The task is to find the strain along [001] under uniaxial stress at which the transverse strain of Cs2SrV4O12 (P4/mmm) reaches 0.8 %, within 0.1 %, using r2SCAN calculations in VASP 6.6.1. The available settings were limited to -3, -1.5, +1.5 and +3 %.

The first run, at +3 %, gives -0.7 %. The value so far is too low. Since a crystal that is stretched in one direction usually shrinks across it, the next setting is +1.5 %, which gives -0.4 %. Linear estimation from the last two runs gives about -4.5 %. At -3 %, the closest setting available, the result is 0.8 %. The run at -3 % gives 0.8 %, which meets the target of 0.8 %, after three runs in all.